We looked for a crystal with a maximum zone-centre phonon frequency without LO shift of 340 cm⁻¹, within 9 cm⁻¹, among 12 crystals of space group Imm2. Each candidate was calculated in turn with SevenNet-l3i5 in SevenNet. The bulk modulus of each candidate was known from earlier calculations and is listed in the following table.

```
candidate    bulk modulus (GPa)
Al2Ga3As2P3                  72
TiMoP2                      165
AlGa2As3                     61
Ta2AsP                      185
CdHg4S5                      50
CdHg4Te5                     34
Zn5TeSe2S2                   59
Zr2NbCN2                    238
CdHg4Se5                     44
Cd7Te2Se2S3                  44
TaNbP2                      203
Mg3Se2S                      47
```

The selection was guided by earlier results for crystals of space group Imm2, in which the maximum zone-centre phonon frequency without LO shift was mostly higher where the bulk modulus was higher.

The search began with CdHg4Se5, which gave 172 cm⁻¹. The result fell short of the target, and a candidate with a higher bulk modulus was chosen, Ta2AsP at 185 GPa. This gave 338 cm⁻¹. This crystal matched the target, and the search was complete after two runs.